The aim here is to find the pressure at which the mean nearest-neighbour distance of Si3Ge2C (P3m1) equals 2.1293 Å to within 0.0020 Å. The calculations use PBEsol as implemented in GPAW. Calculations are available only at 0, 2, 4 and 8 GPa.

A first calculation at 0 GPa yields 2.1521 Å.

So far the value is too high. It is known that pressure usually brings the atoms closer together. The next run accordingly used 2 GPa and obtained 2.1402 Å.

A straight line through the last two runs reaches the target at about 3.8 GPa. The nearest available setting is 4 GPa, which gives 2.1294 Å.

With this result inside the tolerance, the search is complete.